We look among 12 crystals of three elements for one with a maximum zone-centre phonon frequency without LO shift of 388.9 cm⁻¹, within 10.0 cm⁻¹. Each candidate is calculated separately with PBE+D3(BJ) in VASP 6.6.1. The table lists the mean atomic mass of the candidates, which is known in advance.

```
candidate,mean atomic mass (u)
CaSnO2 (P4mm),47.70
WSnS4 (P-6m2),71.80
W2Se3S (Pmn2_1),106.11
LaGaTe3 (P3m1),118.29
SnSeS (P3m1),76.58
ZnGeN2 (R3m),41.51
Nb2SnS6 (P-3m1),55.21
InAuBr4 (C2/m),105.23
LiGaSe2 (P-6m2),58.65
Bi2Te2S (R3m),141.04
GaIn3Te4 (Pm),115.57
LuIO (P4/nmm),105.96
```

In earlier work on crystals of three elements, crystals with a higher mean atomic mass mostly had a lower maximum zone-centre phonon frequency without LO shift. We rely on this trend, within crystals of three elements, to pick the next candidate.

Starting with CaSnO2, we find a maximum zone-centre phonon frequency without LO shift of 451.2 cm⁻¹. The value exceeds the target. Next is Nb2SnS6, with a higher mean atomic mass, namely 55.21 u. The calculation gives 386.0 cm⁻¹. So this is the crystal we were looking for.